Out of 12 crystals that contain indium, we want the one with a volume per atom of 21.98 Å³, within 0.50 Å³. Candidates are calculated in turn with PBE, using VASP.

This table gives the known mean atomic mass for every candidate.

| candidate | mean atomic mass (u) |
|---|---|
| InP (P-3m1) | 72.90 |
| Al3InSb4 (P1) | 85.35 |
| InO2 (P4_2/nnm) | 48.94 |
| InSb (P2_1/m) | 118.29 |
| InFe2H3 (P-6m2) | 38.26 |
| Ti2In (P6/mmm) | 70.18 |
| ScInTeSe (P6mm) | 91.59 |
| InSb3 (R-3m) | 120.03 |
| InP (Cm) | 72.90 |
| In3O2 (Pm-3m) | 75.29 |
| InSb2As3 (P3m1) | 97.18 |
| In3WTe (Pm-3m) | 131.18 |

We can use what is known for crystals that contain indium. In earlier results, those with a higher mean atomic mass mostly had a larger volume per atom, so that is how we pick.

We start with InSb3: 27.83 Å³.

That is too high, so the next pick has a lower mean atomic mass: Al3InSb4, at 85.35 u. It gives 31.69 Å³.

Al3InSb4 broke the pattern and moved away from the target. Mean atomic mass is only a guide, and we continue the search. Since that is too high, we choose InFe2H3, with a lower mean atomic mass of 38.26 u, and obtain 19.89 Å³.

The linear estimate from the last two results is a mean atomic mass of about 46.60 u. Of those left, InO2 is nearest at 48.94 u: 15.76 Å³.

InO2 went the wrong way despite its mean atomic mass. So mean atomic mass alone does not decide it, and the search goes on. Since that is too low, we choose In3O2, with a higher mean atomic mass of 75.29 u, and obtain 22.04 Å³.

This is the crystal we were after, found after five runs.